The mean nearest-neighbour distance of Ca2PI (R-3m) is calculated at several values of pressure with PET-OMat-S in UPET, until it reaches 2.85 Å to within 0.01 Å. The settings open to calculation are limited to 0, 2, 4 and 8 GPa.

A first run at 0 GPa yields 3.00 Å. At this stage the result is too high. It is known that pressure usually brings the atoms closer together, so the search moved to 2 GPa, which gave 2.95 Å. The last step went the right way but not far enough, so the next run is at 4 GPa. It gives 2.91 Å. On a linear estimate from the two latest runs, the target lies near 7.0 GPa. The nearest setting is 8 GPa, giving 2.85 Å. That is close enough to the target of 2.85 Å, and the search stops after four runs.